A crystal with a chosen minimum direct gap among crystals that contain barium

Finding which of the 11 crystals that contain barium has a minimum direct gap of 3.4 eV, within 0.1 eV, meant calculating the candidates one after the other, which I did with WC in GPAW. Before these calculations, the structures were relaxed with PBEsol.

The mean atomic mass was known beforehand for all candidates, and I have listed it in the table below.

```
candidate	structure	mean atomic mass (u)
Ba2NCl	R-3m	81.03
Ba2ZnWO6	Fm-3m	61.99
BaCaC2O6	R-3m	29.74
BaSrTi2O6	Fm-3m	41.67
BaTi2PbO6	Fm-3m	53.63
BaSrZr2O6	Pmm2	50.34
Ba2AsCl	R-3m	96.26
Ba2SrSO6	Fm-3m	49.03
Ba2InSbTe5	Cmc2_1	127.69
Ba2CaWO6	I4/m	59.46
BaCdC2O6	R-3m	36.98
```

Among crystals that contain barium, a higher mean atomic mass has mostly gone with a smaller minimum direct gap in earlier results, which helped decide which candidate to try.

To begin with I took BaCaC2O6, which gave 4.3 eV.

That is too high, so next I took a crystal with a higher mean atomic mass: BaSrZr2O6, whose mean atomic mass is 50.34 u. It gave 3.5 eV.

This is therefore the crystal the search was meant to find, reached after two runs.